Finding the biaxial strain in the (001) plane that gives NiPdPt2Si4 (Pm) the right density

Calculations with PBEsol in VASP are used to track down the biaxial strain in the (001) plane at which the density of NiPdPt2Si4 (Pm) comes to 9.918 g/cm³, allowing a margin of 0.020 g/cm³. Runs are available at -1, 0, +1 and +2 % and at no other settings.

Starting at 0 %, the calculation returns 9.861 g/cm³. So far the result is too low. Physics offers a guide here: stretching a crystal usually lowers its density. Following that hint, the next run uses -1 % and yields 9.958 g/cm³. No available setting delivers the target of 9.918 g/cm³ within the tolerance. It lies between the results of the neighbouring settings -1 % and 0 %, of which -1 % is closer at 9.958 g/cm³. Drawing a straight line between those two results suggests the target would be met at around -0.6 %.